# Locating the pressure at which Ni2HgSi (P4/mmm) reached the desired minimum optical phonon frequency

For Ni2HgSi (P4/mmm), the aim was to find the pressure at which the minimum optical phonon frequency came to 92.56 cm⁻¹, to within 2.00 cm⁻¹. This was done by calculations with PET-OMat-S, using UPET 0.3.1. No settings other than 0, 4, 8, 12 and 16 GPa could be used for the runs.

The first run, at 0 GPa, gave 56.52 cm⁻¹.
A value that was too low came from the first run, which had used the outermost setting. This left settings on a single side, and the run with 4 GPa that came next gave 67.95 cm⁻¹.
A straight line through the last two runs reached the target at about 12.6 GPa. The nearest available setting was 12 GPa, which gave 84.92 cm⁻¹.
The last two runs, joined by a straight line, pointed to about 15.6 GPa. The next run was therefore made at 16 GPa, the nearest setting available, and gave 92.12 cm⁻¹.
This result met the target of 92.56 cm⁻¹ within the tolerance, which ended the search after four runs.

The following table gathers all the runs in the order in which they were made.

| pressure (GPa) | min. optical phonon at Γ (cm⁻¹) |
|---|---|
| 0 | 56.52 |
| 4 | 67.95 |
| 12 | 84.92 |
| 16 | 92.12 |